A crystal with the wanted volume per atom among crystals of space group P4mm that contain sulfur

Which of these 9 crystals of space group P4mm that contain sulfur has a volume per atom of 22.4 Å³, within 0.4 Å³? I calculated the volume per atom one candidate at a time with PET-OMAD-S in UPET. Known mean atomic mass for all candidates:

```
candidate  mean atomic mass (u)
Pb2SeS                   131.36
TiPbS3                    70.25
Mg2ZnCuS4                 38.22
Cu3S2                     50.95
Zr2Si2SeS                 58.27
CrSO6                     22.51
Mg4Te2SeS                 57.93
SrHfSb2S2                 95.62
Mg2ZnGeS4                 39.36
```

Guide for the choice: in earlier results for crystals of space group P4mm that contain sulfur, those with a higher mean atomic mass mostly also have a larger volume per atom.

Starting with Pb2SeS, the calculated volume per atom is 27.1 Å³. That's too high, so next is a crystal with a lower mean atomic mass: SrHfSb2S2, at 95.62 u. It gives 23.7 Å³. A linear estimate from the two most recent results suggests a mean atomic mass of approximately 81.95 u. The nearest remaining candidate is TiPbS3, with 70.25 u, which yields 22.4 Å³. This crystal fits the target of 22.4 Å³. The search ends here.